The task: find the biaxial strain in the (001) plane at which the volume per atom of WO3 (P4/nmm) comes to 13.646 Å³, within 0.020 Å³. The runs use PBEsol in VASP. Each run must use one of the listed settings. These are -3, -2, -1 and 0 %.

The first run, at 0 %, gives 13.938 Å³. Here the result is too high. It is known that stretching a crystal usually gives it more volume. Following this, we try -2 %. It yields 13.659 Å³. This is within the tolerance. The search ends.